Search for the pressure that gives ZrC (rock salt) the wanted Poisson's ratio

Here the question is at what pressure the Poisson's ratio of ZrC (rock salt) comes to 0.2368 within 0.0004, and it is answered by PET-OMAD-S calculations run in UPET 0.3.1. Only the settings 0, 1.5, 3 and 6 GPa were accessible in the calculations.

At 1.5 GPa, the initial value is 0.2440.

A second run at 3 GPa is needed, since the first value lies above the target and says nothing about the direction. It returns 0.2419.

Joining the last two runs by a straight line gives an estimate of about 6.6 GPa, and the closest setting that can be used, 6 GPa, gives 0.2370.

The result meets the target of 0.2368 within the tolerance, which ends the search.

For reference, the runs discussed above are summarized below in chronological order.

| pressure (GPa) | Poisson's ratio |
|---|---|
| 1.5 | 0.2440 |
| 3 | 0.2419 |
| 6 | 0.2370 |